I ask which of 9 crystals of three elements has a band gap of 5.647 eV, within 0.200 eV, and calculate the band gap for one candidate at a time with HSE06@PBE in GPAW. The structures used here had been relaxed beforehand with PBEsol, not with the method of the calculations themselves.

Known beforehand is the mean atomic mass of each candidate. It is listed here.

```
candidate	structure	mean atomic mass (u)
Li2GeO3	Cmc2_1	22
Ba2SiO4	Pnma	52
K2SiO3	Cmc2_1	26
NbAsO5	P4/nmm	35
K2SnCl6	P2_1/c	46
ZnHgS2	R3m	83
Ag2CO3	P2_1/m	46
BPO4	I-4	18
In6MoO12	R-3	51
```

The choice is guided by a trend seen earlier for crystals of three elements. Where the mean atomic mass is higher, the band gap is mostly smaller.

A first calculation, for K2SnCl6, gives a band gap of 4.251 eV. To bring the value up I take NbAsO5, whose mean atomic mass of 35 u is lower. It yields 5.377 eV. A linear estimate from the last two results places the target near a mean atomic mass of 32 u. The closest remaining candidate is K2SiO3 (26 u). It gives 5.581 eV. This crystal fits 5.647 eV, and it ends the search after three runs.